### A crystal with a chosen Fermi velocity among crystals that contain molybdenum

This search covers 9 crystals that contain molybdenum. The target Fermi velocity is 3.3 ×10⁵ m/s, within 0.2 ×10⁵ m/s. Candidates are calculated one after the other with RPBE in GPAW 26.7.0. The crystal structures were relaxed beforehand with PBE, a different method. Each candidate's mean atomic mass is already available:

| candidate | mean atomic mass (u) |
|---|---|
| CrMoCN (R3m) | 43 |
| HfMoCN (R3m) | 75 |
| ZrMoCN (R3m) | 53 |
| W3Mo (P2/m) | 162 |
| WMoN2 (P-3m1) | 77 |
| ZrMoC2 (R-3m) | 53 |
| TiMoC (P3m1) | 52 |
| TaMoN2 (P-3m1) | 76 |
| HfMoC (P3m1) | 95 |

For crystals that contain molybdenum, earlier results link mean atomic mass and Fermi velocity. A higher mean atomic mass mostly comes with a higher Fermi velocity. The choice below follows this.

The first candidate, HfMoCN, gives 5.0 ×10⁵ m/s. The result is too high. Next is a crystal with a lower mean atomic mass: CrMoCN, with 43 u. It gives 3.4 ×10⁵ m/s. The result is within the tolerance. This crystal is the answer. The search took two runs.